We look for the pressure that gives AlNi (CsCl type) a volume per atom of 11.63 Å³, within 0.01 Å³. Each run is an r2SCAN calculation in the unnamed plane-wave code. Pick the setting from this list: 0, 1.5, 3 and 4.5 GPa. Other values cannot be run.

Run 1 is at 0 GPa. We get 11.73 Å³. The current value is too high. Because pressure lowers the volume per atom, the next setting is 1.5 GPa. This run gives 11.63 Å³. The result at 1.5 GPa is 11.63 Å³. This is close enough to 11.63 Å³, so we stop here.